## Band gap of Sc2Se3 (Pnma) as a function of biaxial strain in the (001) plane

At which biaxial strain in the (001) plane does Sc2Se3 (Pnma) reach a band gap of 0.929 eV, within 0.003 eV? This is determined by calculations with HSE06 in the unnamed plane-wave code. Runs exist for 0, +1.5, +3 and +4.5 % only. Other settings are not covered.

At +3 %, the first calculation yields 0.951 eV.

The value is above the target, and the direction of change is not yet known. A second run at 0 % gives 0.920 eV.

A straight line through the last two runs reaches the target at about +0.9 %. The nearest available setting is +1.5 %, which gives 0.927 eV.

This is within the tolerance, and the search ends.